BaSrFeBiO6 (F-43m): steering its volume per atom with the pressure

At which pressure does the volume per atom of BaSrFeBiO6 (F-43m) reach 12.935 Å³, to within 0.040 Å³? Calculations with PBEsol in the unnamed code answer the question. The available runs cover 0, 2, 4, 6 and 8 GPa and nothing in between.

At 0 GPa, the first calculation yields 13.679 Å³.

It is known that pressure lowers the volume per atom. With the current value too high, the search moves to 4 GPa and obtains 13.303 Å³.

A straight line through the last two runs reaches the target at about 7.9 GPa. The nearest available setting is 8 GPa, which gives 12.954 Å³.

This lies close enough to the target to end the search.